The task is to find, among 8 crystals of space group Im-3m, one with a formation energy of -2.073 eV/atom to within 0.080 eV/atom. I run SevenNet-0 in SevenNet for one candidate after another. Earlier calculations provide the volume per atom for all candidates, as follows.

| candidate | volume per atom (Å³) |
|---|---|
| Ta3NbAl12 | 16.0 |
| Ba4TiSn3O12 | 14.3 |
| WMo7 | 16.0 |
| MnAl3Ni4 | 12.1 |
| Al7Pt3 | 17.1 |
| V3Sb7 | 22.4 |
| Ba4Sn3PbO12 | 15.1 |
| Ta7In | 18.6 |

The choice follows what earlier results show for crystals of space group Im-3m, namely that the formation energy tends to rise with the volume per atom.

The first candidate is Al7Pt3, with a formation energy of -0.815 eV/atom. That is too high, so I take a crystal with a smaller volume per atom next: Ba4TiSn3O12, whose volume per atom is 14.3 Å³. It gives -2.456 eV/atom. Linear estimate from the last two runs: a volume per atom of about 15.0 Å³. Of those left, Ba4Sn3PbO12 (15.1 Å³) is nearest and gives -2.097 eV/atom. That matches the target of -2.073 eV/atom within the tolerance, and I stop after three runs.